Adjustment of biaxial strain in the (0001) plane to reach a specified in-plane stress for HfMn6Sn6 (P6/mmm)

The biaxial strain in the (0001) plane required for the in-plane stress of HfMn6Sn6 (P6/mmm) to reach 1.817 GPa, within a tolerance of 0.300 GPa, is located by a series of PET-OMat-S runs in UPET 0.3.1. No settings other than -1.5, -0.75, +0.75 and +1.5 % were available for the calculations.

At -0.75 %, a value of -1.780 GPa is obtained. +1.5 % was tried next, because the value so far was too low and more stretching needs more tensile stress. It gave 3.175 GPa. Linear estimation based on the last two runs gives a setting of about +0.88 %. The run at +0.75 %, the closest available, results in 1.659 GPa. The target of 1.817 GPa is thus met within the tolerance, and no further runs were required.

The runs are summarized below in chronological order.

```
strain (%)  in-plane stress (GPa)
-0.75                      -1.780
1.5                         3.175
0.75                        1.659
```